For BaTiO3 (R3m), we look for the biaxial strain in the (11-20) plane at which the minimum direct gap equals 2.97 eV to within 0.02 eV. Each run uses BEEF-vdW in VASP 6.6.1. Only the settings -1.6, -0.8, 0, +0.8 and +1.6 % can be computed, and the search is restricted to them.

At 0 %, the first result is 3.11 eV. This is too high, and one run does not show which way to go. A second run at -0.8 % gives 2.98 eV. With this, the target is met and the search is complete.